We want to find the biaxial strain in the (001) plane at which Ti2IrMoSi4 (Pm) has a density of 7.27 g/cm³, allowing 0.01 g/cm³ either way. Each run is a calculation with PET-MAD-S 1.6 in UPET. Runs are available at -4.5, -3, -1.5 and 0 % and at no other settings.

We start at -3 % and get 7.36 g/cm³. It helps to recall that stretching a crystal usually lowers its density. With the value too high, this points us toward -1.5 %, which gives 7.29 g/cm³.

We are closer but not there yet. A run further on, at 0 %, gives 7.22 g/cm³. This search does not succeed. The neighbouring settings -1.5 % and 0 % give results on either side of the target of 7.27 g/cm³, but both are outside the tolerance. The closer result belongs to -1.5 %, at 7.29 g/cm³. Joining the two results with a straight line, we would expect the target at about -1.1 %.